For In (Pm-3m), we look for the volume per atom that gives a pressure of -1.5 GPa (within 0.2 GPa). Calculations with revPBE in VASP will tell us. The available settings are 26.888, 28.11, 29.333, 31.777, 32.999 and 34.221 Å³. No values in between can be computed here.

We begin with a run at 26.888 Å³. It returns 5.1 GPa.

So far the value is too high. Since a smaller volume means a higher pressure, the search moves to 28.11 Å³. That run gives 3.1 GPa.

A linear estimate from the last two runs puts the target near 30.9 Å³. We take the closest setting we have, 31.777 Å³. The result is -0.8 GPa.

Fit a straight line to the last two points. The target falls at roughly 32.4 Å³. So we run at 32.999 Å³, the nearest setting. We get -1.6 GPa.

This is close enough to the target of -1.5 GPa. We stop here.